Sought is the biaxial strain in the (001) plane at which InBi3Se3S3 (R3m) has a minimum direct gap of 0.88 eV (within 0.02 eV). Calculations with r2SCAN+D4 in VASP 6.6.1 are used for this. The calculations were done on structures that had previously been relaxed with PBE+D3(BJ). The runs are restricted to -2, -1, 0, +1 and +2 %.

The first run is made at 0 %, and 0.74 eV is obtained.

Too low a value is found, but one run does not show the direction. A second run at -2 % gives 0.92 eV.

With the target between the values at -2 % and 0 %, -1 % is chosen. This yields 0.83 eV.

The search ends without a setting inside the tolerance. Of the two neighbouring settings -2 % and -1 %, whose results enclose the target of 0.88 eV, the closer one is -2 %, at 0.92 eV. Linear interpolation between them places 0.88 eV at about -1.6 %.